### A target Young's modulus among crystals that contain cadmium

I searched 10 crystals that contain cadmium for a Young's modulus of 121.73 GPa, allowing 3.00 GPa either way, calculating one candidate at a time with SevenNet-l3i5+D3(BJ) in SevenNet. Here are the candidates with their formation energy, as found in earlier calculations:

```json
[
  {"candidate": "Cd2GeSnO6 (R3)", "formation energy (eV/atom)": -1.457},
  {"candidate": "ZnCdSe2 (P3m1)", "formation energy (eV/atom)": -0.581},
  {"candidate": "Zn2Cd5HgSe8 (P3m1)", "formation energy (eV/atom)": -0.510},
  {"candidate": "Al6Cd4SO12 (I-43m)", "formation energy (eV/atom)": -2.352},
  {"candidate": "Zn3CdHg2S6 (Cm)", "formation energy (eV/atom)": -0.595},
  {"candidate": "CdSnO3 (R32)", "formation energy (eV/atom)": -1.469},
  {"candidate": "CdHgS2 (P3m1)", "formation energy (eV/atom)": -0.446},
  {"candidate": "Zn3CdHg2Se6 (Cm)", "formation energy (eV/atom)": -0.456},
  {"candidate": "In2Cd3SnO8 (Cm)", "formation energy (eV/atom)": -1.346},
  {"candidate": "CdGeCl6 (R3)", "formation energy (eV/atom)": -1.021}
]
```

Earlier results show that, among crystals that contain cadmium, a higher formation energy mostly goes with a lower Young's modulus. This guided which candidate I tried next. The first candidate was Zn2Cd5HgSe8. Its Young's modulus came out as 35.18 GPa. That is too low, so I moved to a crystal with a lower formation energy: CdSnO3, at -1.469 eV/atom. It gave 119.97 GPa. That matches the target of 121.73 GPa within the tolerance, which makes this crystal the one sought. The search took two runs.